Finding the shear strain between [001] and [110] at which PbS (rock salt) reaches a wanted maximum zone-centre phonon frequency without LO shift

This search targets a maximum zone-centre phonon frequency without LO shift of 50.3 cm⁻¹ (within 0.8 cm⁻¹) for PbS (rock salt), varying the shear strain between [001] and [110]. All runs use PBE in VASP. Runs can be performed at 0, +1.2, +2.4 and +3.6 %, but not at any intermediate setting.

A first run at +3.6 % gives 58.9 cm⁻¹.

The first run used an end setting of the range and gave a value that is too high, so only settings on one side remain. We therefore continue with +2.4 %, which gives 54.8 cm⁻¹.

A straight line through the last two runs reaches the target at about +1.1 %. The nearest available setting, +1.2 %, gives 49.9 cm⁻¹.

The result falls within the tolerance, and no further runs are needed.

The table below lists all runs described above, in the order in which they were made.

| strain (%) | max. phonon at Γ, no LO shift (cm⁻¹) |
|---|---|
| 3.6 | 58.9 |
| 2.4 | 54.8 |
| 1.2 | 49.9 |